CN (Pnnm): matching a target volume per atom by varying the share of C replaced by Si

We searched for the share of C replaced by Si that gave CN (Pnnm) a volume per atom of 6.140 Å³, within 0.300 Å³. The calculations used r2SCAN+D3(BJ) in the unnamed plane-wave code. Runs were possible only at 0, 25, 50, 75 and 100 %.

The search began at 100 %, which gave 12.354 Å³. The first run sat at the edge of the available settings, and its value came out too high. That left one side to search. 50 % came next and gave 8.868 Å³. Fitting a straight line to the last two points gave about 11 %. At 0 %, the nearest available setting, the value was 6.112 Å³. This lay within the tolerance of the target, so we stopped.